# A search over biaxial strain in the (001) plane for a given density in Pb4TeSeS2 (P2/m)

At what biaxial strain in the (001) plane does the density of Pb4TeSeS2 (P2/m) come to 7.750 g/cm³, within 0.007 g/cm³? Calculations with PET-MAD-S 1.6 in UPET 0.3.1 will settle this. The calculations are limited to a fixed set of settings, namely -1.5, -1, -0.5 and 0 %, and no values in between are available.

The first calculation is done at -1 %. It gives 7.802 g/cm³. The value so far is too high. Since stretching a crystal usually lowers its density, the next setting should lie on the side this indicates, and so we take 0 %, which gives 7.737 g/cm³. With the target between the values at -1 % and 0 %, we choose -0.5 %, which sits between them, and get 7.770 g/cm³. So the search stops short. The results for -0.5 % and 0 %, which are adjacent settings, bracket the target of 7.750 g/cm³, but neither is close enough. Of the two, 0 % comes nearer, at 7.737 g/cm³. Drawing a straight line between them, the target would be reached at about -0.20 %.